**Searching crystals that contain phosphorus for a target bulk modulus**

Using PET-MAD-S 1.6+D3(BJ) in UPET, we calculate the bulk modulus of 9 crystals that contain phosphorus one by one until one reaches 68.3 GPa, within 4.0 GPa. The following table collects the volume per atom of the candidates from earlier calculations.

| candidate | structure | volume per atom (Å³) |
|---|---|---|
| Ga2In2Sb3P | C2 | 28.8 |
| Al10SbAsP8 | Pm | 21.2 |
| GaBP2 | R3m | 15.5 |
| InBPN | P3m1 | 13.7 |
| CdHgPCl | R3m | 27.3 |
| Al2AsPSe4S4 | P-4 | 26.3 |
| PTeI | P3m1 | 29.6 |
| Al6Sb3As2P | Cm | 25.3 |
| AlIn2AsP2 | Cm | 24.4 |

Within crystals that contain phosphorus, the bulk modulus has mostly been lower where the volume per atom is larger, according to earlier results. This rule, limited to crystals that contain phosphorus, steers the choice of candidates.

First calculated is InBPN, and the result is 139.2 GPa.

That is too high, so the next candidate has a larger volume per atom: AlIn2AsP2, with 24.4 Å³. It gives 68.1 GPa.

This crystal meets the target of 68.3 GPa, and the search stops after two runs.